Search for a specified minimum direct gap in crystals of space group Imm2

This section identifies which of 8 crystals of space group Imm2 reaches a minimum direct gap of 4.22 eV to within 0.10 eV. Each candidate is calculated in turn with r2SCAN in the unnamed code.

The following table lists the formation energy of the candidates, taken from earlier calculations.

| candidate | formation energy (eV/atom) |
|---|---|
| Al5AsP4 | −0.7222 |
| K4HfCO6 | −2.1726 |
| Mg2Zn2CdSe5 | −1.0665 |
| GaIn2As3 | −0.4012 |
| MgCd2SeS2 | −1.0604 |
| LuYGa2O6 | −2.9250 |
| MgZnHgTe3 | −0.5887 |
| Al2Se2S | −1.0867 |

For crystals of space group Imm2, earlier results indicate that the minimum direct gap is mostly smaller where the formation energy is higher. This trend guides the search.

The calculation begins with Mg2Zn2CdSe5 and yields 2.00 eV.

The value is too low. We therefore turn to LuYGa2O6, whose formation energy is lower at −2.9250 eV/atom, and obtain 4.63 eV.

Being above the target, the result calls for a higher formation energy. The next candidate, K4HfCO6 at −2.1726 eV/atom, gives 3.97 eV.

The results indicate that the wanted crystal should have a formation energy between −2.9250 eV/atom and −2.1726 eV/atom, in line with the rule used to select candidates. None of the candidates not yet computed lies in this range. The closest value obtained was 3.97 eV, for K4HfCO6, with 4.22 eV as the target. The search comprised three runs in total.